We want the biaxial strain in the (11-20) plane at which LaCu2 (P6/mmm) has a density of 7.166 g/cm³, give or take 0.004 g/cm³. To find it we run PET-OMat-S calculations with UPET 0.3.1. Keep in mind, though, that runs are possible at -1.5, -1, -0.5 and 0 % and nowhere in between.

The first run is at -0.5 %, and it comes out at 7.140 g/cm³. What we have so far is too low. Physics helps here: stretching a crystal usually lowers its density. Following that, the next setting is -1 %, and it gives 7.167 g/cm³. So we have hit the target of 7.166 g/cm³ within the tolerance, and it took two runs in total. Interpolated between the runs, the setting for exactly 7.166 g/cm³ would be about -0.981 %.